At which biaxial strain in the (0001) plane does the band gap of Sb2TeSeS (R3m) reach 0.478 eV, within 0.010 eV? We answer this with LDA calculations in FLEUR. All structures had been relaxed with PBE+D3(BJ) before these calculations. Runs can be performed at -0.75, 0, +0.75 and +1.5 %, but not at any intermediate setting.

Our first run is at +0.75 % and gives 0.400 eV. That is below the target. A second run, at +1.5 %, gives 0.325 eV and shows the direction.

The last two runs suggest, on a straight line, a setting of about -0.03 %. We use 0 % and get 0.484 eV. This is within the tolerance, so the search ends here after three runs.